## Which pressure gives CsAgO (I4/mmm) the wanted minimum direct gap

This search looks for the pressure that gives CsAgO (I4/mmm) a minimum direct gap of 1.14 eV, within 0.01 eV. Each run is a calculation with PBEsol in Quantum ESPRESSO. Runs were possible at a fixed set of values, namely 0, 2, 4 and 6 GPa.

We start at 4 GPa. The result is 1.24 eV. The result lies above the target. A second run, at 0 GPa, is needed to find the direction. It yields 1.42 eV.

By a linear estimate, the target lies near 6.2 GPa. The next run uses the closest setting, 6 GPa. It returns 1.14 eV. It lies within the tolerance of the target. No further run is needed.